Which share of Hf replaced by Ti brings HfSe2 (CdI2 type) to the wanted density of states near the Fermi level

You wanted to know at which share of Hf replaced by Ti HfSe2 (CdI2 type) has a density of states near the Fermi level of 0.352 states/eV per atom, to within 0.006 states/eV per atom. I ran rev-vdW-DF2 in VASP at several settings to find out. Keep in mind that the calculations can only be done at 25, 50, 75 and 100 %.

The run at 25 % came first, with 0.219 states/eV per atom. After the first result came back too low at an end of the range, the search could only go one way. 75 % was next in line and returned 0.326 states/eV per atom. Still short of the target after a step the right way, I tried 100 %, which gave 0.348 states/eV per atom. This lands close enough to the target of 0.352 states/eV per atom, and the search ended after three runs.